Among 11 crystals of space group Amm2, which one has a band gap of 0.673 eV, within 0.100 eV? We calculate the band gap one candidate at a time with LDA in GPAW. The geometries used here come from an earlier relaxation with PBEsol. Each candidate's mean atomic mass is already available, as listed here:

| candidate | mean atomic mass (u) |
|---|---|
| Ba2TiPbO6 | 63 |
| ZrHf3O8 | 63 |
| NaLaTi2O6 | 35 |
| VPb2SbO6 | 68 |
| BaSrZr2O6 | 50 |
| TaPb2SbO6 | 81 |
| CrW2As2C | 97 |
| NbPb2SbO6 | 73 |
| Ba2ZrTiO6 | 51 |
| K4Ag2BiAs | 82 |
| CaZrTiPbO6 | 48 |

We lean on earlier results for crystals of space group Amm2 here, which show that those with a higher mean atomic mass mostly have a smaller band gap. Beginning with NaLaTi2O6, we get a band gap of 1.921 eV. We're above the target, so we pick Ba2ZrTiO6, whose mean atomic mass of 51 u is higher. That gives 2.693 eV. The result for Ba2ZrTiO6 moved away from the target, against the rule of thumb, so the mean atomic mass isn't the whole story. Still, the search goes on. We're above the target, so we pick TaPb2SbO6, whose mean atomic mass of 81 u is higher. That gives 0.486 eV. The value is too low. The next choice is therefore VPb2SbO6, which has a lower mean atomic mass of 68 u, and its result is 0.000 eV. Contrary to the rule of thumb, VPb2SbO6 ends up further from the target. Clearly more than the mean atomic mass matters, but the search continues. Since that is too low, Ba2TiPbO6, with a lower mean atomic mass of 63 u, is next. Result: 0.710 eV. So the search stops here, since this crystal is the one we were after, found after five runs.